Which of 11 crystals of space group P1 has a band gap of 3.333 eV, within 0.100 eV? The band gap is calculated with PBE in VASP for one candidate at a time. For each candidate, earlier calculations give the volume per atom shown in the table.

```
candidate      volume per atom (Å³)
YInSiGeO7                     13.36
TaNb3As3P                     17.25
Mg3ZnSi2Ge2N8                 11.35
Al3Ga2InN6                    11.80
ScAlGaBP4                     19.30
Co2Ni2Si3Ge                   12.34
Al3Ga5O12                      9.33
MgZn3Si4N8                    10.63
Cs4Ga3BSe12                   34.53
AlIn4SbAs4                    29.54
Al10GaBN12                    10.29
```

Among crystals of space group P1, a larger volume per atom has mostly gone with a smaller band gap in earlier results, and this guides the search. First comes AlIn4SbAs4, with a band gap of 0.000 eV. The value falls short, so the choice falls on a smaller volume per atom: Al10GaBN12 (10.29 Å³) yields 3.652 eV. Linear estimation from the last two results suggests a volume per atom of about 11.97 Å³. Nearest among those left is Al3Ga2InN6, with 11.80 Å³, which gives 2.233 eV. Next, because the value is too low, comes MgZn3Si4N8, whose volume per atom of 10.63 Å³ is smaller. Its result is 3.265 eV. The crystal thus meets the target within the tolerance, and the search ended.